# Searching crystals that contain oxygen for a chosen band gap

In this example, the question is which of 14 crystals that contain oxygen has a band gap of 4.704 eV, within 0.200 eV. We calculate the band gap for one candidate at a time, using r2SCAN in GPAW.

Since the formation energy of each candidate was calculated earlier, we can list it right away:

```
candidate          structure  formation energy (eV/atom)
YTaO4                   C2/c                       -3.57
AlCuO2                  P3m1                       -1.78
SnSbO4                 I-4m2                       -1.49
NbWO4                  I-4m2                       -2.33
SiO2                fluorite                       -1.61
Al2SiO5                 C2/c                       -3.07
BaNbO3      cubic perovskite                       -3.11
CsHgAs3O6                 R3                       -1.20
ScAlSnPbO6                R3                       -2.47
LuAl3O6                   R3                       -3.33
K2NbBiO6                Pmm2                       -2.01
Ta2NiO6             P4_2/mnm                       -2.69
ZnSnO2                  Pmmn                       -1.14
TiSi3O8                 Fmm2                       -2.96
```

Among crystals that contain oxygen, those with a higher formation energy have mostly shown a smaller band gap in earlier results. That rule guides the choice here.

1. As a first try, SiO2 gives 2.644 eV.
2. That falls short, so the next candidate is NbWO4, with a lower formation energy of -2.33 eV/atom. Its result is 0.000 eV.
3. The result for NbWO4 moved away from the target, against the rule of thumb. So formation energy is not all that counts, and the search continues. Because the result is too low, we choose YTaO4, whose formation energy of -3.57 eV/atom is lower. Its result is 4.599 eV.

This crystal matches the target, which ends the search after three runs.